The aim is to find, among 9 crystals of space group Imm2, a crystal whose formation energy is -1.2557 eV/atom to within 0.1000 eV/atom. Each candidate is calculated in turn with r2SCAN using VASP. Here are the values of mean nearest-neighbour distance for the candidates, all from earlier calculations:

```
candidate,mean nearest-neighbour distance (Å)
HfTiSn2O8,2.007
ZrHfPb2O6,2.099
Hg3Te2Se,2.741
Zr8TeSe3N8,2.315
Al2GaSb2As,2.536
W2MoN3,2.163
Ga2BAs2P,2.184
LaYAl2O6,1.983
TiWSi2O8,1.792
```

The choice of candidates is guided by earlier results for crystals of space group Imm2, in which a larger mean nearest-neighbour distance has mostly gone together with a higher formation energy.

The first candidate is W2MoN3, and its formation energy comes out at -0.2704 eV/atom.

Being too high, this calls for a candidate with a mean nearest-neighbour distance that is smaller. LaYAl2O6, at 1.983 Å, gives -3.6671 eV/atom.

The last two results, joined by a straight line, suggest a mean nearest-neighbour distance of about 2.111 Å. That makes ZrHfPb2O6 the next choice, with 2.099 Å, and it returns -2.8066 eV/atom.

Going by the results so far and the rule that guided the search, the crystal we want should have a mean nearest-neighbour distance somewhere between 2.099 Å and 2.163 Å, but none of the candidates still untried falls in that range. The closest result came from W2MoN3, at -0.2704 eV/atom, so this is where the search ends after three runs.